**Screening crystals that contain cadmium for a target minimum direct gap**

Which of 16 crystals that contain cadmium has a minimum direct gap of 0.49 eV, within 0.10 eV? I calculate the minimum direct gap with HSEsol in the unnamed plane-wave code, one candidate at a time. The geometries come from a prior relaxation carried out with PBEsol. The candidates and their known mean atomic mass are as follows.

\begin{tabular}{lrr}
\hline
candidate & structure & mean atomic mass (u) \\
\hline
Mg2ZnCdO4 & P4/mmm & 36.3 \\
CdPbSeS & Pmm2 & 107.7 \\
Mg2Zn2CdS5 & R3m & 45.2 \\
Zn2CdTe3 & I-4m2 & 104.3 \\
CdTiO3 & R-3 & 41.7 \\
KCd4P3 & R-3m & 72.7 \\
CdSnO3 & R32 & 55.8 \\
CdSiP2 & I-42d & 50.6 \\
Cd4Hg2SeS5 & P3m1 & 90.8 \\
MgCd5Te3Se3 & P3m1 & 100.5 \\
K4CdP2 & R-3m & 47.2 \\
ZnCdO2 & P3m1 & 52.4 \\
NaCdP & P6\_3mc & 55.5 \\
In2CdS4 & spinel & 67.2 \\
Cd2SeS & P4/mmm & 84.0 \\
Mg3Zn2CdO6 & P31m & 34.3 \\
\hline
\end{tabular}

Earlier results for crystals that contain cadmium show that those with a higher mean atomic mass mostly have a smaller value of minimum direct gap. I use this to choose the next candidate.

1. I start with K4CdP2, which gives 1.58 eV.
2. Above the target. A crystal with a higher mean atomic mass comes next, KCd4P3 with 72.7 u, giving 0.53 eV.

That matches the target of 0.49 eV within the tolerance, and I stop after two runs.